**Looking for the pressure that gives BaZrAl2O6 (P2_1/m) the wanted lattice parameter c**

We want the lattice parameter c of BaZrAl2O6 (P2_1/m) at 5.328 Å, within 0.006 Å, and need the pressure that gets us there. Method: PET-MAD-S 1.6, program: UPET 0.3.1. The available settings are limited to 0, 1.5, 3 and 6 GPa, and the answer must be sought among these.

Run 1 at 0 GPa gives 5.410 Å. With the value too high and knowing that pressure usually shortens the lattice parameters, we step over to 1.5 GPa. That run gives 5.362 Å. A straight line through the last two runs hits the target at about 2.6 GPa. The nearest available setting is 3 GPa, which gives 5.329 Å. This falls within the tolerance of the target, and the search ends after three runs.